Search among crystals of space group Cmcm for a given effective electron mass

The question is which of 15 crystals of space group Cmcm reaches an effective electron mass of 0.48 mₑ, with a tolerance of 0.03 mₑ. Candidates are calculated individually with PBE in VASP 6.6.1. Earlier calculations give the band gap for every candidate, as shown in the following table.

| candidate | band gap (eV) |
|---|---|
| MgGe2O5 | 2.13 |
| WO3 | 1.35 |
| K2AgBi | 0.70 |
| NbCrO4 | 1.01 |
| Ag2SiO3 | 1.02 |
| CsCaYTe3 | 1.46 |
| AsPO4 | 1.42 |
| YSc2In2N5 | 0.82 |
| RbNaSe | 1.23 |
| LiH2ClO | 5.41 |
| Cs2AgBi | 0.72 |
| Ca4BiSbO | 0.86 |
| NaHO | 2.85 |
| SrZnTeO | 1.35 |
| YScInN3 | 0.97 |

To steer the search, the trend from earlier results for crystals of space group Cmcm is used. Where the band gap is larger, the effective electron mass is mostly larger as well. The first calculation, for MgGe2O5, yields an effective electron mass of 0.29 mₑ. The value falls short of the target, so the search moves to a larger band gap. NaHO, at 2.85 eV, gives 0.49 mₑ. This crystal is the one that was looked for, and the search ends here.